Looking among 14 crystals of space group Pm for a Debye temperature of 256.34 K within 10.00 K. Debye temperature is calculated for one candidate at a time, with PET-OMat-S in UPET. Mean atomic mass, already known, for each candidate:

```json
[
  {"candidate": "Y2ScIn5N8", "mean atomic mass (u)": 57},
  {"candidate": "Pd3Pt2IrGe3", "mean atomic mass (u)": 124},
  {"candidate": "Ge3PbTe2SeS", "mean atomic mass (u)": 99},
  {"candidate": "TaW4Mo3", "mean atomic mass (u)": 151},
  {"candidate": "PdPt3Si4", "mean atomic mass (u)": 100},
  {"candidate": "CoPd2PtSi4", "mean atomic mass (u)": 72},
  {"candidate": "Nb3VB4", "mean atomic mass (u)": 47},
  {"candidate": "Hf2Nb2CN3", "mean atomic mass (u)": 75},
  {"candidate": "NiPt4Mo2Si5", "mean atomic mass (u)": 98},
  {"candidate": "Ni3Pd2PtSiGe2", "mean atomic mass (u)": 84},
  {"candidate": "In4SbAsP2", "mean atomic mass (u)": 90},
  {"candidate": "NiPd3Pt2Si3", "mean atomic mass (u)": 95},
  {"candidate": "In4SbAs2P", "mean atomic mass (u)": 95},
  {"candidate": "Pb8Te3SeS4", "mean atomic mass (u)": 140}
]
```

In earlier results for crystals of space group Pm, the Debye temperature is mostly lower when the mean atomic mass is higher. This is used to pick candidates.

The first candidate, CoPd2PtSi4, gives 384.23 K.

The result is too high, so NiPd3Pt2Si3 follows, its mean atomic mass higher at 95 u. Result 279.59 K.

The last two results, joined by a straight line, reach the target at a mean atomic mass of approximately 100 u. The next candidate is therefore PdPt3Si4 (100 u), giving 260.73 K.

This crystal meets the target of 256.34 K within tolerance. Search ends.